Biaxial strain in the (100) plane as a control on the volume per atom of Fe2CoNi (P2/m)

This section traces a search for the biaxial strain in the (100) plane at which the volume per atom of Fe2CoNi (P2/m) equals 11.61 Å³, within 0.02 Å³, based on PET-OMat-S calculations performed in UPET 0.3.1. No settings other than 0, +0.8, +1.6 and +2.4 % were considered in the runs.

The first run, at +0.8 %, gives 11.48 Å³. The current value is too low, and the physics offers a clear guide here: stretching a crystal usually gives it more volume. Following this, the search turns to +2.4 %, where the value is 11.74 Å³.

A linear estimate from the last two results places the target near +1.60 %. We therefore run at +1.6 %, the closest available setting, and obtain 11.61 Å³. That result is close enough to the target, so no further runs are needed. In total the search took three runs.

The table below lists every run described above, in the order in which it was carried out.

| strain (%) | volume per atom (Å³) |
|---|---|
| 0.8 | 11.48 |
| 2.4 | 11.74 |
| 1.6 | 11.61 |